**Maximum zone-centre phonon frequency without LO shift across crystals that contain platinum: search for a target value**

Which of 11 crystals that contain platinum has a maximum zone-centre phonon frequency without LO shift of 408 cm⁻¹, within 9 cm⁻¹? The maximum zone-centre phonon frequency without LO shift is calculated with PET-MAD-S 1.6 in UPET, one candidate at a time. The mean nearest-neighbour distance of each candidate is known from earlier calculations, as listed below.

| candidate | mean nearest-neighbour distance (Å) |
|---|---|
| PdPtSiGe (Pmc2_1) | 2.47 |
| Pt5SnPb (P4/mmm) | 2.81 |
| TiAlPt2 (P4/mmm) | 2.67 |
| CuPt (R-3m) | 2.64 |
| Pt4Te3SeS4 (R3m) | 2.48 |
| SrCaPt10 (P6/mmm) | 2.75 |
| TiPtMo2 (P4_2/mmc) | 2.55 |
| PtReTe2S2 (Imm2) | 2.47 |
| ZnCuAgPt (Pmm2) | 2.58 |
| Pt7Sn (Fm-3m) | 2.82 |
| Pt3IrSi4 (Pm) | 2.42 |

Guiding the choice is a trend from earlier results for crystals that contain platinum: those with a larger mean nearest-neighbour distance mostly have a lower maximum zone-centre phonon frequency without LO shift.

Starting with ZnCuAgPt gives 199 cm⁻¹. Below target, so the search moves to a smaller mean nearest-neighbour distance: Pt3IrSi4 at 2.42 Å gives 405 cm⁻¹. This is the crystal that was looked for. It meets 408 cm⁻¹, and the search needed two runs.